### Sc4InB2N7 (Cm): biaxial strain in the (001) plane required for a target minimum direct gap

The question is at which biaxial strain in the (001) plane the minimum direct gap of Sc4InB2N7 (Cm) reaches 0.95 eV, within 0.01 eV. Calculations with PBE in VASP 6.6.1 answer it. No settings other than -1, -0.5, 0, +0.5 and +1 % were accessible to the calculations.

At 0 %, the first run yields 0.88 eV. This is too low, and a single run does not show which way to go, so a second run is made at +1 %. It gives 1.02 eV. A straight line through the last two runs reaches the target at about +0.50 %. The nearest available setting, +0.5 %, gives 0.95 eV. This is close enough to the target, and three runs suffice.